### Isotropic strain and the volume per atom of SnC (rock salt)

We seek the isotropic strain at which SnC (rock salt) has a volume per atom of 13.64 Å³, within 0.09 Å³. The answer comes from PBEsol calculations in the unnamed plane-wave code. The calculations can be done at -1.46, 0, +0.55, +2.82, +5.24 and +5.66 % only.

We start at +2.82 %. The result is 14.52 Å³. A value that is too high calls for a change of setting. Since a stretched lattice has more volume per atom, the change went toward +0.55 %. This gave 13.58 Å³. The value falls within the tolerance. The search took two runs in all. Between the runs, the value should equal 13.64 Å³ at about +0.695 %.